**Screening of crystals of space group P-3m1 for a target mean nearest-neighbour distance**

A search is made among 13 crystals of space group P-3m1 for a mean nearest-neighbour distance of 2.6554 Å, within 0.0200 Å. One candidate at a time is calculated, with SevenNet-l3i5 in SevenNet 0.13.0. Known in advance for all candidates is the mean atomic mass, given in the following table.

```
candidate	mean atomic mass (u)
Hf2TaC3	95.7
Sr2TiGeO6	39.2
Nb2Pb4O9	77.2
ScGa2InSe6	77.3
Ce2O3	65.6
NaLi2F3	15.6
HfAl2PbO6	53.6
ZrTiN2	41.8
IrRu6	114.1
PtRu2	132.4
Cs3Ta2NbO9	66.5
SrCa2As2	63.5
TiMoN2	43.0
```

Among crystals of space group P-3m1, a higher mean atomic mass has mostly gone with a larger mean nearest-neighbour distance in earlier results. The choice is guided by this.

Ce2O3 is calculated first. Its mean nearest-neighbour distance comes out as 2.3827 Å. To bring the result up, Hf2TaC3 is calculated next, with a higher mean atomic mass of 95.7 u. It gives 2.2806 Å. For Hf2TaC3, the result went the wrong way, contrary to expectation from the mean atomic mass. Other factors evidently play a part. The search is continued. To bring the result up, PtRu2 is calculated next, with a higher mean atomic mass of 132.4 u. It gives 2.6799 Å. Above target, so the next candidate has a lower mean atomic mass: IrRu6 at 114.1 u, giving 2.6683 Å. The search is complete after four runs: IrRu6 gives 2.6683 Å.